**Finding the thickness of a film with (10-10) faces at which BeO (wurtzite) reaches a set band gap**

Task: set the thickness of a film with (10-10) faces so that the band gap of BeO (wurtzite) is 5.82 eV, within 0.01 eV. Method: PBEsol. Program: VASP. Calculations can be done at 4.7, 9.3, 14 and 18.7 Å and at no other setting.

Start at 9.3 Å. The run gives 5.75 eV. This is too low. The direction is not yet known, so a second run is made at 14 Å. It gives 5.80 eV. The value moved toward the target but did not reach it. So the run at 18.7 Å goes further. It gives 5.82 eV. This is close enough. The search stops.